To find a crystal among 10 crystals of space group P3m1 whose band gap equals 0.399 eV within 0.040 eV, we calculated the band gap candidate by candidate using LDA (VWN) in FLEUR. The geometries underlying these results were relaxed with PBE in a preceding step. The table below gives the known mean atomic mass for every candidate.

| candidate | mean atomic mass (u) |
|---|---|
| YAuTeO | 107 |
| HfSi5C6 | 33 |
| Zn4Te3Se | 90 |
| LaLuO3 | 72 |
| YAgTeO | 85 |
| YCuTeO | 74 |
| Hg2SeS | 128 |
| Zn5SnS6 | 53 |
| TaWN2 | 98 |
| AlInAs2 | 73 |

Earlier results for crystals of space group P3m1 link a higher mean atomic mass to a smaller band gap in most cases, and this tendency served as a guide in choosing among them.

1. The initial calculation, for HfSi5C6, gives 0.929 eV.
2. As the value lies above the target, the search continued with LaLuO3, which has a higher mean atomic mass of 72 u and gives 3.956 eV.
3. The value for LaLuO3 departs further from the target, against the expected trend, so the mean atomic mass evidently does not determine the outcome on its own. We nevertheless continued the search. As the value lies above the target, the search continued with Hg2SeS, which has a higher mean atomic mass of 128 u and gives 0.000 eV.
4. The value falls short of the target, and we therefore selected YAuTeO, whose mean atomic mass of 107 u is lower. Its calculation gives 0.000 eV.
5. As the value lies below the target, the search continued with Zn4Te3Se, which has a lower mean atomic mass of 90 u and gives 0.381 eV.

The crystal thus meets the target of 0.399 eV within the tolerance and is the one the search was aimed at.